# NiWO4 (P2/c): solving for the strain along [001] under uniaxial stress at a wanted effective electron mass

Calculations with PBEsol+U in VASP were used to find the strain along [001] under uniaxial stress at which the effective electron mass of NiWO4 (P2/c) is 1.161 mₑ, within 0.003 mₑ. The input structures are PBEsol-relaxed. The setting can only take the values -1.5, -0.75, 0, +0.75 and +1.5 %.

First run, at -1.5 %: 1.219 mₑ. Result of the first run is too high, and it was taken at the outermost setting. The search therefore continues on the only side left, with -0.75 %, giving 1.198 mₑ. A straight-line estimate through the last two runs gives about +0.57 %. Running the nearest setting, +0.75 %, yields 1.162 mₑ. This meets the target within the tolerance. Total: three runs.